This section searches 15 crystals of two elements for a crystal with a band gap of 2.87 eV, to within 0.20 eV. Each candidate in turn is calculated in VASP with r2SCANh. For the structures themselves, a prior relaxation with PBE was used.

As a guide, the known mean atomic mass of each candidate is collected in the table that follows.

```
candidate	structure	mean atomic mass (u)
MoO3	P6/mmm	35.99
Si7Ge	I-42m	33.65
ScN	NiAs type	29.48
AlN	rock salt	20.49
Si7Sn	P-43m	39.41
ScN	zinc blende	29.48
Ta2O5	I4/mmm	63.13
SiO2	P6_322	20.03
GeO2	P4_2/mnm	34.88
In2Se3	Imm2	93.31
HgTe	zinc blende	164.09
SiO2	P4_2/mnm	20.03
NaCl	rock salt	29.22
SnO2	P4_2/mnm	50.24
TiO2	C2/m	26.62
```

Within crystals of two elements, earlier results show the band gap mostly falling as the mean atomic mass rises, so that a higher mean atomic mass points to a smaller band gap. This guides the selection.

We begin with AlN, which gives 5.97 eV. This is too high, so a crystal with a higher mean atomic mass comes next: Ta2O5, with 63.13 u. It gives 2.86 eV. Here the target of 2.87 eV is met, and the crystal in question has been found after two runs.